## The minimum direct gap of ZnBeTeSe (P3m1) as a function of the biaxial strain in the (0001) plane

This part of the report searches for the biaxial strain in the (0001) plane that gives ZnBeTeSe (P3m1) a minimum direct gap of 1.251 eV, within 0.002 eV, based on calculations with PBEsol in GPAW. Only the settings -3, -1.5, 0, +1.5 and +3 % were available for the runs.

Starting at −1.5 %, the calculation returns 1.171 eV. This is too low, and one run alone does not show which way to go, so a second run was made at 0 %, which gives 1.224 eV.

Since the last change moved the value the right way but not far enough, I went further to +1.5 %, where the result is 1.248 eV. Because the last step was in the right direction but too small, +3 % was tried next, further along, and it gives 1.252 eV. This is close enough to the target of 1.251 eV, so the search ended after four runs.